Which of the crystals of three elements has the wanted effective hole mass

Among 10 crystals of three elements, I looked for one with an effective hole mass of 1.4 mₑ, within 0.1 mₑ. I calculated the effective hole mass with MS-PBEl in VASP 6.6.1, one candidate at a time.

From earlier calculations I already have the band gap of every candidate. They are listed here:

```
candidate  structure  band gap (eV)
ZnCd3Te4       P-43m           0.95
LiYO2       P6_3/mmc           3.82
Hf2GeN4        I-42d           1.94
MgSnSe3          R-3           0.46
CeSnO4        P4/nmm           1.05
MgTiSe3          R-3           0.66
Nb2MoO8         Cmm2           1.56
ScInS2          R-3m           0.60
GaB2P3          Imm2           0.85
SrBi2O6        P-31m           1.51
```

Earlier results show that, among crystals of three elements, a larger band gap mostly goes with a larger effective hole mass. This guided which candidate I tried next.

For the first candidate, MgSnSe3, I obtained 0.6 mₑ.

Since the result was too low, the next candidate needed a larger band gap. I chose ZnCd3Te4, with 0.95 eV, and got 0.2 mₑ.

Here ZnCd3Te4 went the wrong way, contrary to the rule of thumb. Clearly more than the band gap matters, and I went on from there. To bring the value up, I turned to a crystal with a larger band gap. That was Hf2GeN4, at 1.94 eV, which gave 0.8 mₑ.

The result was below the target, so the next run was LiYO2, with its larger band gap of 3.82 eV. It gave 1.4 mₑ.

With this result within the tolerance, the search is over after four runs, and this is the crystal I was after.